Starting from 17 crystals that contain palladium, candidates were calculated one by one with r2SCAN in VASP 6.6.1 to find one with a mean nearest-neighbour distance of 2.175 Å, within 0.030 Å. The mean atomic mass of every candidate was already known and is listed below.

| candidate | structure | mean atomic mass (u) |
|---|---|---|
| MnFeNi3Pd3 | P4mm | 75.77 |
| SrPd2Sb2 | P4/nmm | 108.80 |
| Na2PdF6 | Fm-3m | 29.60 |
| InPd3 | I4/mmm | 108.52 |
| CuAgPdBi | F-43m | 121.70 |
| Cu5PdSn6 | P-3m1 | 94.70 |
| Pd4Si3Ge | P2_1 | 72.82 |
| CoPdPtSi3 | P4mm | 74.11 |
| Rb2PdC2 | P-3m1 | 60.28 |
| LaPd2 | P6/mmm | 117.25 |
| CoPd2W2Si4 | P3m1 | 83.53 |
| Pd2Bi2TeSe | P2_1 | 139.56 |
| Co3Pd2Pt2 | I4/mmm | 111.40 |
| TaPd3 | Cu3Au type | 125.05 |
| Y2Pd2Pb | P4/mbm | 119.57 |
| NiPd2RuSi4 | Pm | 60.62 |
| Ni3PdSiGe | Pmma | 63.87 |

Candidates were chosen using a trend seen in earlier results for crystals that contain palladium, where a higher mean atomic mass mostly came with a larger mean nearest-neighbour distance. The first calculation, for SrPd2Sb2, gave a mean nearest-neighbour distance of 2.838 Å. The result was above the target, and the next candidate was chosen with a lower mean atomic mass. This was Na2PdF6 (29.60 u), which gave 2.093 Å. Since the value was too low, NiPd2RuSi4 was calculated next, as its mean atomic mass of 60.62 u was higher. The result was 2.368 Å. This was too high, so a crystal with a lower mean atomic mass came next: Rb2PdC2, with a mean atomic mass of 60.28 u. It gave 2.167 Å. With this, the crystal matching 2.175 Å had been found, after four runs.